There are 12 crystals of three elements to choose from, and the aim is a minimum direct gap of 9.4 eV, within 0.3 eV. Each candidate's minimum direct gap is computed separately at the HSE06@PBE level in GPAW. The crystal structures had previously been relaxed with PBEsol.

The candidates, together with their mean atomic mass, already known, are set out below.

```
candidate	structure	mean atomic mass (u)
LaAlH6	R-3m	21.5
GaAl3N4	P-4m2	25.8
BPO4	P3_121	17.6
LiBO2	I-42d	12.4
Ge3PbTe4	Cm	116.9
Be3B2O6	P4_2/mnm	13.2
Mg3TeC	Pm-3m	42.5
Al2BAs3	I-4m2	48.3
Ca3SeS2	P-6m2	43.9
Al3InN4	C2/m	31.5
KNbF6	P4_2/mcm	30.7
MgZnTe2	R3m	86.2
```

Earlier results for crystals of three elements show that those with a higher mean atomic mass mostly have a smaller minimum direct gap, and this guides the choice of candidate.

The first candidate is Ca3SeS2, whose minimum direct gap comes out at 3.7 eV. The next candidate, LiBO2, has a lower mean atomic mass, namely 12.4 u, since the last result was too low. Its value is 9.3 eV. This is the crystal that was looked for, and no further candidates need be examined.